For Al4SbAs3 (Cm), we look for the biaxial strain in the (010) plane giving a mean nearest-neighbour distance of 2.519 Å, accepting results within 0.001 Å. The calculations use PBE in VASP 6.6.1. The workflow supports runs at the following settings only: -0.5, 0, +0.5 and +1 %.

The first run, at +0.5 %, gives 2.511 Å.

Because stretching a crystal usually moves its atoms apart and the current value is too low, the workflow selects +1 % as the next setting. It returns 2.518 Å.

This meets the target of 2.519 Å within the tolerance, which concludes the search.